## Tuning the lattice parameter a of HfSe2 (CdI2 type) by varying the share of Se replaced by P

For HfSe2 (CdI2 type), a lattice parameter a of 3.7342 Å is wanted, with a tolerance of 0.0030 Å. The share of Se replaced by P is changed from run to run, and the lattice parameter a is calculated each time with PET-MAD-S 1.6+D3(BJ) in UPET. Calculations can be run only at the following settings: 0, 5.56, 12.5 and 25 %.

A value of 3.6822 Å is found in the first run, which is made at 25 %. The search was started at an extreme setting, and the result came out too low. Only one direction is left open. With 5.56 %, the next run yields 3.7412 Å.

The results at 5.56 % and 25 % lie on either side of the target. The next run is therefore made at 12.5 %, which lies between them, and 3.7327 Å is obtained. The required accuracy has been reached, and the search is finished with three runs. For exactly 3.7342 Å, a setting of about 11.28 % would be needed, if the runs are interpolated.